## Locating the share of Hf replaced by Ge at which Hf3N4 (I-43d) attains a target mean nearest-neighbour distance

This search seeks the share of Hf replaced by Ge for which Hf3N4 (I-43d) has a mean nearest-neighbour distance of 2.183 Å, with a tolerance of 0.020 Å. Each run is an r2SCAN calculation performed in the unnamed code. Within this study, a crystal can be evaluated at 0, 33.3, 66.7, 83.3 and 100 % only.

A first calculation is made at 66.7 % and returns 1.882 Å. This is below the target, and a single run does not show in which direction to move. A second run is therefore made at 0 %, giving 2.194 Å. The result lies within the tolerance, so the search is concluded.